**Search for the thickness of a film with (110) faces that yields a specified band gap in Na2Se (antifluorite)**

Runs at different values of the thickness of a film with (110) faces were performed with PBE in VASP 6.6.1 in order to bring the band gap of Na2Se (antifluorite) to 2.087 eV, within 0.009 eV. Only the settings 4.8, 9.7, 14.5 and 19.4 Å could be sampled in the runs.

The search is started at 14.5 Å, which yields 1.938 eV.

A second run is required because the first value lies below the target and a single point does not indicate the direction. At 19.4 Å, 1.914 eV is obtained.

The result moved away from the target, and the search is continued in the opposite direction at 9.7 Å, where 2.009 eV is obtained.

Since the last step was in the right direction but insufficient, the setting is moved on to 4.8 Å, giving 2.085 eV.

This is within the tolerance of the target, 2.087 eV, and the search was ended after four runs.